Goal: a mean nearest-neighbour distance of 1.999 Å ± 0.001 Å for Li3N (P6/mmm), by varying the biaxial strain in the (0001) plane. Calculations: PBEsol, VASP 6.6.1. The search is restricted to the settings -1, -0.5, 0, +0.5 and +1 %.

First, at 0 %, the result is 2.004 Å.
So far the value is too high, and stretching a crystal usually moves its atoms apart. This points to -0.5 %, giving 1.999 Å.
This matches 1.999 Å within the tolerance. The search ends after two runs.